Screening crystals that contain oxygen for a specified volume per atom

Which of these 12 crystals that contain oxygen reaches a volume per atom of 13.6 Å³, within 0.3 Å³? Candidates are calculated singly with PBE+U in VASP. The mean atomic mass of each candidate is already known:

| candidate | structure | mean atomic mass (u) |
|---|---|---|
| BaMg2V2O8 | R-3 | 32 |
| Fe5BiO8 | R-3m | 44 |
| Ta2MnCdO7 | Ima2 | 58 |
| Mn2GeO5 | Cmc2_1 | 33 |
| Cs2K2Mn3O5 | P-1 | 49 |
| Cs2V2Ga2O7 | C2/m | 48 |
| Na2Cr3SnO8 | P6_3mc | 32 |
| Co2BiNO6 | Cmcm | 44 |
| V2MnCrO6 | P2_1/m | 30 |
| V2Ni2PbO8 | R-3 | 43 |
| La3V5SiO14 | P1 | 40 |
| EuErLuO4 | Pnma | 80 |

Use the trend found earlier for crystals that contain oxygen: a higher mean atomic mass mostly means a larger volume per atom.

1. First, Cs2K2Mn3O5. Its volume per atom comes out as 19.5 Å³.
2. Too high, so the next pick has a lower mean atomic mass: V2MnCrO6, 30 u, giving 10.4 Å³.
3. A linear estimate places the target at about 37 u in mean atomic mass. Of the remaining crystals, La3V5SiO14 (40 u) is nearest. Result: 13.6 Å³.

This is the one looked for. It agrees with 13.6 Å³ within the tolerance.